A search over pressure for the wanted density of In4Te2SeS (Fmm2)

Take In4Te2SeS (Fmm2). We change its pressure until the density is 6.899 g/cm³, within 0.040 g/cm³. The calculations are PBEsol, done in GPAW. Nothing between the listed points is computed. The available settings are 0, 1, 2 and 4 GPa.

The first run is at 0 GPa. It gives 6.093 g/cm³. Right now we are too low. From physics, pressure raises the density. So the next run should use 2 GPa. That run gives 6.571 g/cm³. From a straight line through the last two runs, the target sits at roughly 3.4 GPa. Running at 4 GPa, the closest option, gives 6.899 g/cm³. This is close enough to 6.899 g/cm³. We are done, after three runs.